### CeTi2Ga2Sb (P4mm): finding the pressure that gives the wanted volume per atom

Goal for CeTi2Ga2Sb (P4mm): find the pressure that gives a volume per atom of 21.44 Å³, to within 0.03 Å³. Runs are done in VASP at the PBE level. We can set up runs at 0, 0.5, 1 and 2 GPa and at no other setting.

The first setting tried is 0 GPa, which gives 21.64 Å³. So far the value is too high. Known from physics: pressure lowers the volume per atom. Next run uses 0.5 GPa and gives 21.46 Å³. Close enough to 21.44 Å³. Stopped after two runs.